Finding a chosen refractive index among crystals that contain oxygen

Among 13 crystals that contain oxygen, one is wanted with a refractive index of 1.985, give or take 0.020. The refractive index comes from PBE calculations in VASP, run for one candidate at a time.

From earlier calculations, the candidates have the following values of minimum direct gap.

\begin{tabular}{lrr}
\hline
candidate & structure & minimum direct gap (eV) \\
\hline
RbTaO3 & P4mm & 2.845 \\
TiGeO4 & P-42\_1m & 1.460 \\
PbSb2O6 & P-31m & 2.350 \\
ZrTiGe2O6 & P4mm & 2.854 \\
Ca2SnO4 & Pbam & 2.723 \\
ZrHf2TiO8 & P-42m & 3.368 \\
HfSiO4 & P2\_1/m & 4.762 \\
SiGeN2O & Cc & 3.660 \\
Ba2LiReO6 & Fm-3m & 1.874 \\
CaSnB2O6 & R-3 & 4.019 \\
K2CdSe2O6 & R-3m & 3.729 \\
SrHf2PbO6 & P4mm & 3.459 \\
Zr2HfTiO8 & I-42m & 3.520 \\
\hline
\end{tabular}

As a guide, earlier results show that crystals that contain oxygen with a larger minimum direct gap mostly have a lower refractive index.

The first candidate is SrHf2PbO6, and its refractive index comes out as 2.276.

To bring the value down, a crystal with a larger minimum direct gap is needed. HfSiO4, with a minimum direct gap of 4.762 eV, gives 1.985.

The result falls within the tolerance, so this crystal is the answer and no more candidates need checking.